The target is a band gap of 2.42 eV, within 0.06 eV, among 9 crystals that contain magnesium. We evaluate the candidates singly with r2SCAN in GPAW 26.7.0.

The table below lists the mean nearest-neighbour distance of every candidate from earlier calculations.

| candidate | structure | mean nearest-neighbour distance (Å) |
|---|---|---|
| Y2Mg3Cd5 | Amm2 | 2.85 |
| MgCu2GeSe4 | I-42m | 2.43 |
| Mg3ZnS4 | P4/mmm | 2.56 |
| Mg2CuGe | F-43m | 2.81 |
| Mg3ZnSe4 | Cmmm | 2.70 |
| Mg2Cu2SnSb | Pmn2_1 | 2.66 |
| La2MgAu2Sn | P3m1 | 2.93 |
| MgPb2Se3 | P-3m1 | 2.93 |
| SrMg2N2 | P-3m1 | 2.28 |

The search draws on earlier results for crystals that contain magnesium, in which the band gap is mostly smaller where the mean nearest-neighbour distance is larger.

We begin with Mg3ZnS4, which gives 1.53 eV. The value falls short, so we move to SrMg2N2, with a smaller mean nearest-neighbour distance of 2.28 Å. It returns 2.42 eV. The search therefore ends with this crystal after two runs.